In this exercise we ask at which biaxial strain in the (001) plane the effective electron mass of SnCl4 (P2/c) reaches 0.781 mₑ, within 0.006 mₑ. We answer it with RPBE+D3 calculations in GPAW 26.7.0. The atomic positions and cell shapes were taken from a relaxation with PBE+D3(BJ). Keep in mind that results can be obtained for -4.5, -3, -1.5 and 0 % only, so those are the settings we can check.

The first run, at 0 %, gives 0.837 mₑ. We began at one end of the range and got a value above the target. The search can only continue in one direction now. Trying -1.5 % gives 0.800 mₑ. The direction was right, so we continue further, to -4.5 %. The result is 0.676 mₑ. Now the target is bracketed by -4.5 % and -1.5 %. We pick -3 %, between the two, and get 0.768 mₑ. Here the search runs out of settings. Between the neighbours -3 % and -1.5 % the result passes through 0.781 mₑ, but neither lands within the tolerance. We report -3 % as the closest, with 0.768 mₑ, and note that a straight line between the two results meets the target at about -2.4 %.